**Which of the films with (100) faces has the ionisation energy we want?**

The question is which of 13 films with (100) faces has an ionisation energy of 4.56 eV, to within 0.20 eV. To answer it, we calculate the ionisation energy candidate by candidate, using PBEsol in GPAW. The table below lists the band gap for each candidate, taken from earlier calculations.

| candidate | crystal structure | film | band gap (eV) |
|---|---|---|---|
| Hf5S2O8(100) | – | 12 Å, S at the surface | 1.43 |
| K3AuGe4(100) | Pmmn | 13.1 Å | 0.56 |
| ZrTiO4(100) | Pmma | 5.8 Å | 2.20 |
| SnSiO4(100) | I-4 | 7.9 Å | 3.04 |
| MgSiO3(100) | C2/m | 12.3 Å | 4.57 |
| ZnCl2(100) | Pna2_1 | 12.8 Å | 3.19 |
| Mg2SnO4(100) | Pbam | 7.8 Å | 1.79 |
| Na2CdSnTe4(100) | I-42m | 12.3 Å | 0.81 |
| Ag5Br2Cl3(100) | Immm | 7.8 Å | 0.95 |
| TiGeO4(100) | Cmmm | 12.8 Å | 1.57 |
| SrBrF(100) | P4/nmm | 8.3 Å | 4.37 |
| WO3(100) | P4/ncc | 10.5 Å | 1.44 |
| Al4GaSb5(100) | Imm2 | 4.4 Å | 1.31 |

For films with (100) faces, a larger band gap mostly goes with a higher ionisation energy, as earlier results show. That helps us decide which candidate to try.

First we calculate TiGeO4(100) and get an ionisation energy of 7.62 eV.

The value is above the target. We move to a smaller band gap and pick K3AuGe4(100), with 0.56 eV, which gives 3.06 eV.

A straight line through the last two results puts the target at a band gap of about 0.89 eV. Of the crystals left, Ag5Br2Cl3(100) comes nearest, with 0.95 eV, and it gives 5.63 eV.

A linear estimate based on the last two results points to a band gap of about 0.79 eV. We pick Na2CdSnTe4(100), whose band gap of 0.81 eV is nearest among the remaining crystals, and get 5.52 eV.

Here the search comes to an end without a hit. To see why, look at the range: based on what we have computed and the rule behind the search, the band gap should sit between 0.56 eV and 0.81 eV. Every candidate still left lies outside it. Of the crystals we did compute, Na2CdSnTe4(100) came closest, with 5.52 eV.